This entry searches 10 crystals that contain gold for one whose Fermi velocity is 11.168 ×10⁵ m/s to within 0.300 ×10⁵ m/s. Candidates are calculated one after another with PBEsol, using GPAW. The geometries are taken from an earlier relaxation carried out with PBE.

For each candidate, the table gives the mean atomic mass, which is known in advance.

```
candidate	structure	mean atomic mass (u)
GaAuAsP	R3m	93.15
MnCo2Au	Pmm2	92.44
AgAuSn2	P-3m1	135.56
TiCoAuMo	P4mm	99.93
GaNiCuAu	F-43m	97.23
InAuSn	P3m1	143.50
InAuSeS	R3m	105.71
FeNiAu2	P4/mmm	127.12
AuSn	NiAs type	157.84
Co2Au	I4/mmm	104.95
```

The choice is guided by earlier results for crystals that contain gold, in which the mean atomic mass and the Fermi velocity mostly rise together.

The calculation for AgAuSn2, the first candidate, yields a Fermi velocity of 10.208 ×10⁵ m/s. To bring the result up, a crystal with a higher mean atomic mass is needed, and InAuSn, with a mean atomic mass of 143.50 u, gives 10.815 ×10⁵ m/s. As the result is too low, the search moves to a higher mean atomic mass and takes AuSn (157.84 u), which comes out at 11.317 ×10⁵ m/s. This meets the target of 11.168 ×10⁵ m/s within the tolerance, so this crystal is the match, after three runs.